We looked for a crystal among 13 crystals that contain oxygen whose minimum direct gap is 2.81 eV, with a tolerance of 0.10 eV. Each candidate was calculated in turn with TPSS in VASP 6.6.1. We did not relax the structures in this step. They had already been relaxed with PBEsol. For every candidate the mean atomic mass is already known, and we list it here.

```
candidate  structure  mean atomic mass (u)
AgSbO2          C2/m                    65
Al2O3           R-3c                    20
K2TaNbO6         R3m                    45
NbSbO4          Pnna                    46
Li2TaPO6          R3                    32
Na2TaNbO6         R3                    42
Li6NbAsO8         P2                    21
ScInO3      P6_3/mmc                    42
Ba2YBiO6      P4/mmm                    67
Y2ScAlO6         R-3                    35
ScAl2InO6         R3                    31
MgCdC2O6         R-3                    26
MgSn2PbO6     P4/mmm                    56
```

Earlier results for crystals that contain oxygen show that those with a higher mean atomic mass mostly have a smaller minimum direct gap. We used this to guide which candidate to try.

First we calculated Li2TaPO6: 4.20 eV. The value is above the target, so we picked K2TaNbO6, which has a higher mean atomic mass (45 u). Its result is 2.10 eV. The result is too low. Na2TaNbO6, with a mean atomic mass of 42 u, is a candidate with a lower mean atomic mass, and it gives 2.74 eV. This matches 2.81 eV within the tolerance, so the search is over.